This section determines the pressure at which AgPN2 (I-42d) has a static permittivity of 11.33, within 0.05, using PBEsol in the unnamed code. Runs are restricted to 0, 4, 8, 12 and 16 GPa, and no intermediate settings can be computed.

The search begins at 16 GPa, which gives 10.66. Because the opening run already used the outermost setting and came out too low, the search could move in one direction only. The next run used 8 GPa, with the result 11.05. The last two runs, joined by a straight line, point to about 2.3 GPa. Taking the nearest setting, 4 GPa, gives 11.32. The target of 11.33 is met within the tolerance, and no further runs are needed.

Listed in the following table are all runs, in the order they were made.

| pressure (GPa) | static relative permittivity |
|---|---|
| 16 | 10.66 |
| 8 | 11.05 |
| 4 | 11.32 |